## Matching a target shear modulus within crystals that contain tin

Problem: which of 12 crystals that contain tin has a shear modulus of 13.29 GPa, within 1.00 GPa? The shear modulus is calculated with WC in SIESTA 5.4.2, one candidate at a time. Known mean nearest-neighbour distances of the candidates, from earlier calculations, are listed below.

| candidate | structure | mean nearest-neighbour distance (Å) |
|---|---|---|
| LaSn2Pb | P4/mmm | 3.40 |
| MgSnN2 | R-3m | 2.25 |
| Sn3TeSe2 | Immm | 3.02 |
| GeSn | P-3m1 | 2.64 |
| ZnCdSn2Sb4 | I-4 | 2.73 |
| AuSn | NiAs type | 2.84 |
| LiPdSn2 | Heusler | 2.91 |
| CuSn4 | Ccce | 2.78 |
| ZnSnS2 | R-3m | 2.64 |
| Ag3Sn | Cu3Au type | 2.97 |
| Sn2SeO3 | R-3m | 2.23 |
| SiSn | zinc blende | 2.61 |

Earlier results for crystals that contain tin show that those with a larger mean nearest-neighbour distance mostly have a lower shear modulus. This guides the choice of the next candidate. The search begins with AuSn, which gives 17.13 GPa. Above the target: a larger mean nearest-neighbour distance is needed, and LiPdSn2, at 2.91 Å, gives 13.74 GPa. Here the crystal meets the target of 13.29 GPa, and no further candidates need checking.